# Volume per atom of LiCl (rock salt) as a function of share of Cl replaced by Br

Target: a volume per atom of 19.03 Å³ for LiCl (rock salt), within 0.20 Å³. Variable: share of Cl replaced by Br. Method: PET-OMAD-S in UPET. Runs can be made only at 0, 25, 50, 75 and 100 %. Settings in between cannot be run.

Start at 0 %. Result: 16.23 Å³.

The first run used a setting at one end of the range. Its result was too low. Only settings on one side remain. The next run uses 50 % and gives 18.09 Å³.

From the last two runs, a straight line puts the target at about 75 %. At 75 % the value is 19.01 Å³.

The target was 19.03 Å³. This result is within the tolerance, so the search ends.